At what biaxial strain in the (001) plane does the in-plane stress of LaClO (P4/nmm) come to -4.46 GPa (within 0.40 GPa)? To find out, we ran AM05 calculations in SIESTA. Runs can only be done at the following settings: -3, -1.5, +1.5 and +3 %.

Our first run is at +1.5 %, with a result of 1.86 GPa.

Running -3 % next gives -4.39 GPa. The choice of side comes from the fact that more stretching needs more tensile stress, and the value before it was too high. This falls inside the tolerance, so the search is finished.